This study searches for the biaxial strain in the (001) plane that brings the maximum zone-centre phonon frequency without LO shift of SiGe (Pmna) to 522.0 cm⁻¹, to within 2.0 cm⁻¹, using Tersoff calculations in LAMMPS. Runs can be performed at -3, -2, -1 and 0 %, and at no settings in between.

A first calculation at -3 % returns 540.4 cm⁻¹.

The opening run sat at one end of the available settings, and the value it produced was too high. The remaining candidates all lie on one side, so -2 % comes next. Its result is 532.9 cm⁻¹.

A straight line through the last two runs reaches the target at about -0.5 %. The nearest available setting is -1 %, which gives 525.5 cm⁻¹.

The direction was correct, but the step fell short. Continuing to 0 % gives 517.9 cm⁻¹.

Both neighbouring settings, -1 % and 0 %, miss the tolerance, although the target of 522.0 cm⁻¹ lies between their results. The search therefore reports -1 % as the closest, with 525.5 cm⁻¹. Interpolating linearly between the two results gives an estimate of about -0.5 %.